The task is to find the biaxial strain in the (0001) plane that brings the band gap of Ga3InSe3S (P3m1) to 0.43 eV, within 0.03 eV. Each run is a calculation with PBE+D3(BJ) in GPAW. Only the settings -1.6, -0.8, 0, +0.8 and +1.6 % can be computed. Values between them are not available.

The first run, at 0 %, gives 0.74 eV. The value is above the target. The direction to move is not yet known, so we try -1.6 %. The result is 1.07 eV. A straight line through the two latest results suggests about +1.50 %. Since +1.6 % is the nearest setting, we run there. It gives 0.45 eV. The target of 0.43 eV is thus met. The search required three runs.